# Locating the biaxial strain in the (001) plane that gives LiInO (P4/mmm) a chosen volume per atom

The aim is to find the biaxial strain in the (001) plane at which the volume per atom of LiInO (P4/mmm) reaches 13.271 Å³, to within 0.030 Å³. Calculations with PBEsol in SIESTA are used for this. Runs can be performed only at -2.25, -1.5, -0.75 and 0 %.

The search starts at 0 %, which gives 13.445 Å³. With the result too high and given that stretching a crystal usually gives it more volume, the search moves to -1.5 %: 13.073 Å³. By a linear estimate the target lies at about -0.70 %. The nearest setting is -0.75 %, and it returns 13.258 Å³. This is within the tolerance, so the search ends.